## Change in volume per atom across niobium-doped crystals: search for a target value

This search looks through 16 niobium-doped crystals for a change in volume per atom of 0.485 %, within 0.100 %. I ran PET-OMat-S calculations in UPET for one candidate after another.

From earlier calculations I already have the distance to the site's neighbours for every candidate, as shown in the following table.

| candidate | crystal structure | defect | mean distance to neighbours (Å) |
|---|---|---|---|
| Ti2AlC | P6_3/mmc | Nb-doped, cell of 32 atoms | 2.16 |
| PbSe | rock salt | Nb-doped, cell of 54 atoms | 2.75 |
| ScTa2AlO8 | Imm2 | Nb-doped, cell of 36 atoms | 2.03 |
| TaW | P2/m | Nb-doped, cell of 32 atoms | 2.80 |
| MoO3 | ReO3 type | Nb-doped, cell of 32 atoms | 1.98 |
| Sr2ZrTiO6 | I4/m | Nb-doped, cell of 40 atoms | 2.03 |
| LiTa2AgO6 | R3 | Nb-doped, cell of 40 atoms | 2.03 |
| GaCuSe2 | I-42d | Nb-doped, cell of 40 atoms | 2.53 |
| Ir3W | P6_3/mmc | Nb-doped, cell of 24 atoms | 2.77 |
| TiGeO4 | Cmmm | Nb-doped, cell of 24 atoms | 2.01 |
| HfTi3C2N2 | Pm | Nb-doped, cell of 32 atoms | 2.20 |
| ScTiH4 | R-3m | Nb-doped, cell of 24 atoms | 1.97 |
| V2AlC | P6_3/mmc | Nb-doped, cell of 32 atoms | 2.14 |
| Zr3Ti2Si3 | P6_3/mcm | Nb-doped, cell of 32 atoms | 3.10 |
| GeTe | R3m | Nb-doped, cell of 54 atoms | 2.93 |
| Li2ZrWO6 | R3 | Nb-doped, cell of 40 atoms | 2.02 |

Among niobium-doped crystals, earlier results indicate that a larger distance to the site's neighbours usually comes with a smaller change in volume per atom. This tells me which candidate to try.

1. I began with Nb-doped GaCuSe2, whose change in volume per atom I calculated as 0.805 %.
2. The result is above the target. Next came Nb-doped Ir3W, with a larger distance to the site's neighbours of 2.77 Å, which gave 0.519 %.

With this result inside the tolerance, I have found the crystal, after two runs.